The biaxial strain in its plane that gives NiSe (single layer) a chosen film height

We seek the biaxial strain in its plane for which the film height of NiSe (single layer) equals 2.416 Å within 0.010 Å. The calculations are done with PBEsol using VASP 6.6.1. The set of possible settings was limited to 0, +1, +2 and +4 %.

Run one is at 0 %, with a result of 2.625 Å. Since the first setting lies at one end of the range, a result that is too high leaves only one side open. The search moves to +1 %. This run gives 2.574 Å. By a linear estimate, the target lies at roughly +4.1 %. The run is made at +4 %, the nearest available setting. It returns 2.422 Å. The result falls within the tolerance. In total, the search took three runs.

The runs described above are summarised here in the order in which they were performed.

| strain (%) | height (Å) |
|---|---|
| 0 | 2.625 |
| 1 | 2.574 |
| 4 | 2.422 |